The pressure at which the lattice parameter c of In4Te2SeS (Fmm2) reaches 11.2250 Å, within 0.0400 Å, is sought. It is determined by calculations with PBEsol in SIESTA. Runs are limited to the following settings: 0, 1, 2 and 4 GPa.

At 0 GPa, a value of 11.5773 Å is obtained.
A value that is too high has been obtained up to this point. Given that pressure usually shortens the lattice parameters, the next run is made at 2 GPa. The result is 11.0398 Å.
A straight line through the last two runs reaches the target at about 1.3 GPa. The nearest available setting, 1 GPa, gives 11.2098 Å.
The tolerance is met, and no further runs are needed. In all, three runs were made.